## Elastic constant C12 target across crystals that contain copper

Goal: among 16 crystals that contain copper, find one with an elastic constant C12 of 105 GPa, within 6 GPa. Elastic constant C12 is calculated one candidate at a time with PET-OMAD-S in UPET 0.3.1.

Formation energy of the candidates, from earlier calculations:

```
candidate   structure  formation energy (eV/atom)
Hf3Ga2Cu4       P-62m                       -0.34
Cu2Ir           P-3m1                        0.07
AlCu        CsCl type                       -0.16
TaNbCu6S8       P-42m                       -0.63
NaSc2CuTe4     P4/mmm                       -0.78
Cu2Sb          P4/nmm                        0.01
ZnCuH2         P4/mmm                        0.46
CuPt          WC type                       -0.14
TiCu        CsCl type                       -0.04
LiIn2CuS4         I-4                       -0.73
HfTaCu2         P-6m2                        0.24
SrZnCuGe2       I-4m2                       -0.42
Al2CuAu         P-3m1                       -0.21
Cu2GeSnP4         I-4                       -0.03
Cu2HgI4         P-42m                       -0.35
HfInCu2       Heusler                       -0.20
```

For crystals that contain copper, a higher formation energy has mostly gone with a higher elastic constant C12 in earlier results. That trend steers the selection.

The first crystal calculated is Cu2HgI4, with an elastic constant C12 of 20 GPa. Result too low. Next candidate HfTaCu2, formation energy 0.24 eV/atom, higher than before. Result 141 GPa. Line through the last two results: formation energy ≈ 0.06 eV/atom. Nearest candidate left is Cu2Ir at 0.07 eV/atom. It gives 168 GPa. Cu2Ir moves away from the target despite its formation energy. The rule of thumb is only rough. Result too high. Next candidate Hf3Ga2Cu4, formation energy -0.34 eV/atom, lower than before. Result 84 GPa. From a linear estimate, the target lies at a formation energy of about -0.24 eV/atom. Al2CuAu has -0.21 eV/atom and yields 111 GPa. Al2CuAu meets the target with 111 GPa, after five runs.